Among 11 crystals of four elements, we want the one that reaches a band gap of 0.978 eV, within 0.090 eV. We compute the band gap with LDA in GPAW 26.7.0, one crystal after another. We don't relax the structures in these runs. That step uses PBEsol, a different method, and happens first. For each candidate, the mean atomic mass is already known. Here it is:

```
candidate  structure  mean atomic mass (u)
GaInSbAs        Pmm2                  95.3
YScAl2N4        Pmm2                  30.5
Sc2AlGaS6         R3                  37.9
Nb2ZnCdS7         C2                  53.5
ZrPtSiP       P4/nmm                  86.3
V2CoRhGe2     Pmn2_1                  68.2
YAlGaN3         P2_1                  37.9
Sr2TiSnO6     P4/mmm                  43.8
ScInAu2S4     P222_1                  85.2
WMoSi3Ge        P4mm                  72.8
LiCNO            R3m                  12.2
```

Here the mean atomic mass helps us. For crystals of four elements, earlier results show that a higher mean atomic mass mostly means a smaller band gap, so we pick candidates accordingly.

1. We start with LiCNO, and its band gap comes out at 4.528 eV.
2. That lands too high. We choose ScInAu2S4, which has a higher mean atomic mass of 85.2 u, and get 1.033 eV.

This crystal fits 0.978 eV, and the search ends here after two runs.